Selecting among crystals of space group P3m1 by mean nearest-neighbour distance

The aim here is to find which of 12 crystals of space group P3m1 has a mean nearest-neighbour distance of 1.84 Å within 0.04 Å, calculating the mean nearest-neighbour distance with PET-MAD-S 1.6 in UPET for one candidate at a time. The following table gives the known mean atomic mass of each candidate.

| candidate | mean atomic mass (u) |
|---|---|
| ScAlIn4As4N2 | 71.58 |
| Si7C5 | 21.39 |
| Mg2Zn2TeSe3 | 67.99 |
| Nb5MoC3N3 | 53.21 |
| InCuSe2 | 84.08 |
| Ga3AsN2 | 52.02 |
| ScAl4InN6 | 29.31 |
| AlBSbN | 43.39 |
| Na2InBr2Cl | 59.34 |
| MoSiC2 | 37.01 |
| HgPbS2 | 117.98 |
| HfTaAl2 | 103.35 |

The choice of candidates was guided by a trend seen earlier for crystals of space group P3m1: where the mean atomic mass is higher, the mean nearest-neighbour distance is mostly larger as well.

Mg2Zn2TeSe3 is taken first, and its mean nearest-neighbour distance comes to 2.54 Å.

Since the result lies above the target, the next candidate has a lower mean atomic mass. It is Si7C5, at 21.39 u, and it gives 1.85 Å.

This is the crystal that was sought, and the search ends here.